One candidate at a time, LDA calculations in CP2K are used to find which of 14 crystals that contain indium reaches an effective hole mass of 0.72 mₑ, to within 0.02 mₑ. The band gap of each candidate, taken from earlier calculations, is listed below.

| candidate | structure | band gap (eV) |
|---|---|---|
| YScIn2N4 | P3m1 | 0.827 |
| Y2Sc5InN8 | C222 | 0.322 |
| InB2PN2 | P3m1 | 0.517 |
| Al3InSb2As2 | Pm | 0.688 |
| Sc2AlInN4 | Pmmm | 0.692 |
| AlGaIn3P5 | Cm | 0.998 |
| Sc2InN3 | P-3m1 | 0.925 |
| Y2InN3 | Pmmm | 0.538 |
| GaInB2N4 | Pm | 0.775 |
| Al5InP6 | C222 | 1.497 |
| YScInN3 | I4mm | 0.481 |
| Ga3In2P5 | R3m | 0.719 |
| Al3Ga2InSb4P2 | C2 | 0.307 |
| AlInS3 | P6_3/mmc | 1.042 |

Among crystals that contain indium, earlier results indicate that a larger band gap mostly goes with a larger effective hole mass. The choice of candidates was guided by this.

1. First run, Y2InN3: effective hole mass 0.31 mₑ.
2. Too low. Next is AlInS3, whose band gap is larger (1.042 eV). Result: 0.73 mₑ.

With this result the search ends, since this crystal is the one being looked for.